Problem: which of 13 crystals of space group R3m has a volume per atom of 8.1 Å³, within 0.8 Å³? The volume per atom is calculated for one candidate at a time with PBEsol in VASP. The candidates, with their known mean atomic mass, are:

| candidate | mean atomic mass (u) |
|---|---|
| Ga2PN | 46.11 |
| AsP | 52.95 |
| BH12C3N | 4.29 |
| Ta3Au2AsO13 | 64.19 |
| CrO2 | 28.00 |
| InSe | 96.90 |
| LiCl | 21.20 |
| Ga8Sb5As3 | 86.96 |
| HfO2 | 70.16 |
| CsGeBr3 | 89.05 |
| SrO | 51.81 |
| GaAlAs2 | 61.64 |
| BiO | 112.49 |

Among crystals of space group R3m, earlier results show that the volume per atom is mostly larger where the mean atomic mass is higher. This rule guides the search. To start, we take BiO, which gives 20.9 Å³. Too high, then. Next is AsP, whose mean atomic mass of 52.95 u is lower, and it yields 18.3 Å³. To bring the result down, the search picks a crystal with a lower mean atomic mass: BH12C3N (4.29 u). It gives 7.9 Å³. Here we have found the crystal in question, and no further run is needed.